The pressure at which ScGe2SbTe5 (P3m1) has the wanted lattice parameter c

Goal: find the pressure at which ScGe2SbTe5 (P3m1) has a lattice parameter c of 16.6425 Å (±0.0200 Å). All runs used LDA in SIESTA 5.4.2. Runs are only available at 0, 1, 2 and 3 GPa.

Starting at 0 GPa: 16.8069 Å. So far the result is too high. Because pressure usually shortens the lattice parameters, the setting moves to 1 GPa, which gives 16.6982 Å. Right direction, but not far enough, so next is 3 GPa: 16.5257 Å. A linear estimate from the last two runs points to about 1.6 GPa, so I ran the nearest setting, 2 GPa: 16.6066 Å. 1 GPa and 2 GPa sit next to each other and their results straddle 16.6425 Å, but both fall outside the tolerance. The nearer one is 2 GPa, at 16.6066 Å. A linear estimate between them gives roughly 1.6 GPa.

For reference, here are all the runs in the order they were made.

\begin{tabular}{lr}
\hline
pressure (GPa) & c (Å) \\
\hline
0 & 16.8069 \\
1 & 16.6982 \\
3 & 16.5257 \\
2 & 16.6066 \\
\hline
\end{tabular}